## Finding the biaxial strain in the (001) plane at which HfTiCN (P4/mmm) reaches a given Fermi velocity

We want to find the biaxial strain in the (001) plane that brings the Fermi velocity of HfTiCN (P4/mmm) to 6.410 ×10⁵ m/s, with a tolerance of 0.008 ×10⁵ m/s, using PBE calculations in SIESTA 5.4.2. The setting cannot be varied freely here, because results can be obtained at -1, 0, +1 and +2 % and at no other values.

The first run, at -1 %, gives 6.455 ×10⁵ m/s.
The first run sat at the very edge of the available settings, and its value came out too high. That leaves only one direction in which to move, so the next run uses +1 %. The result is 6.354 ×10⁵ m/s.
The straight line through the two latest runs meets the target at about -0.1 %. Taking the nearest available setting, 0 %, we find 6.411 ×10⁵ m/s.
This falls within the tolerance, and with it the search ends after three runs in all.